Adjusting biaxial strain in the (001) plane in Fe3NiB2 (Cmcm) until the mean nearest-neighbour distance matches the target

Goal: a mean nearest-neighbour distance of 2.1420 Å for Fe3NiB2 (Cmcm), within 0.0009 Å, by tuning the biaxial strain in the (001) plane. Calculations: r2SCAN in VASP. My runs have to be done at one of -2, -1, 0, +1 and +2 %.

I started at 0 % and got 2.1368 Å. Result is too low. From physics, stretching a crystal usually moves its atoms apart. Next I ran +1 %, and it gave 2.1392 Å. The linear estimate from the last two runs is about +2.2 %. I used +2 %, the closest setting, and got 2.1415 Å. Good enough: the result is within tolerance, and I made three runs in total.

For the record, these are all the runs in the order they were made.

| strain (%) | mean nearest-neighbour distance (Å) |
|---|---|
| 0 | 2.1368 |
| 1 | 2.1392 |
| 2 | 2.1415 |